## Finding a crystal with a wanted surface energy among films with (11-20) faces

The task is to find which of 14 films with (11-20) faces comes to a surface energy of 0.44 J/m², allowing 0.06 J/m². The candidates are calculated with PBE in VASP, one at a time. The following table shows the mean nearest-neighbour distance of the candidates, which is known from earlier calculations.

\begin{tabular}{lrrr}
\hline
candidate & crystal structure & film & mean nearest-neighbour distance (Å) \\
\hline
MgCd2Te2Se(11-20) & P3m1 & 9.1 Å & 2.693 \\
Ni2Ru2SiGe(11-20) & P3m1 & 8.2 Å & 2.435 \\
Ga4InSb5(11-20) & R3m & 6.7 Å & 2.705 \\
CsRbICl(11-20) & R3m & 10.2 Å & 3.378 \\
SnPbTeSe(11-20) & R3m & 8.9 Å & 2.871 \\
CsLaNF(11-20) & R3m & 5.8 Å & 2.451 \\
Mg2ZnCdO4(11-20) & R3m & 4.7 Å & 1.960 \\
Cd3Te2Se(11-20) & P3m1 & 4.6 Å & 2.702 \\
MgSiO3(11-20) & R3c & 4.9 Å & 1.786 \\
BP(11-20) & wurtzite & 11.2 Å & 1.926 \\
CdZnS2(11-20) & P3m1 & 4.0 Å & 2.326 \\
Zn2CdSe3(11-20) & P3m1 & 8.3 Å & 2.471 \\
HfMoN2(11-20) & P-6m2 & 9.0 Å & 2.113 \\
LuYO3(11-20) & P3m1 & 5.4 Å & 2.120 \\
\hline
\end{tabular}

Earlier results for films with (11-20) faces show that those with a larger mean nearest-neighbour distance mostly have a lower value of the surface energy. This was used to guide the choice of candidates.

The first calculation is for SnPbTeSe(11-20) and gives 0.20 J/m². This is too low, so the next candidate has a smaller mean nearest-neighbour distance: Cd3Te2Se(11-20), with 2.702 Å. It gives 0.16 J/m². The result for Cd3Te2Se(11-20) moved away from the target, against the rule of thumb, so the mean nearest-neighbour distance is not all that counts. The search goes on from here. Since the result is below the target, a crystal with a smaller mean nearest-neighbour distance is chosen next. This is Zn2CdSe3(11-20), whose mean nearest-neighbour distance is 2.471 Å, and it gives 0.25 J/m². A straight line through the two latest results points to a mean nearest-neighbour distance near 1.983 Å. The remaining candidate closest to this is Mg2ZnCdO4(11-20) (1.960 Å). The calculation yields 1.33 J/m². The last two results give a straight line. The target lies at a mean nearest-neighbour distance of about 2.381 Å. Of the candidates left, Ni2Ru2SiGe(11-20) is closest (2.435 Å). It gives 1.55 J/m². Against the rule of thumb, Ni2Ru2SiGe(11-20) gives a value further from the target. So the mean nearest-neighbour distance is only a rough guide, and more candidates are tried. Since the result is above the target, a crystal with a larger mean nearest-neighbour distance is chosen next. This is CsLaNF(11-20), whose mean nearest-neighbour distance is 2.451 Å, and it gives 0.44 J/m². CsLaNF(11-20) meets the target with 0.44 J/m², after six runs.